Sought: the share of W replaced by Ta at which the mean nearest-neighbour distance of PtW3 (Pm-3n) reaches 2.5752 Å, within 0.0030 Å. This is answered by calculations with PBEsol in VASP. Runs are restricted to the settings 0, 16.7, 66.7, 83.3 and 100 %.

The search begins at 100 %, which gives 2.6436 Å. An extreme setting was used first and produced a result above the target. Only one side of the range is left to search. 83.3 % gave 2.6201 Å. A linear estimate from the last two runs puts the target near 51 %. The closest setting available is 66.7 %, which gives 2.6055 Å. A straight line through the last two runs reaches the target at about 32 %. The nearest available setting, 16.7 %, gives 2.5762 Å. This result lies within the tolerance, so no further runs are needed. Total: four runs.

The table below lists the runs described above, in the sequence in which they were performed.

```
share replaced (%)  mean nearest-neighbour distance (Å)
100                                              2.6436
83.3                                             2.6201
66.7                                             2.6055
16.7                                             2.5762
```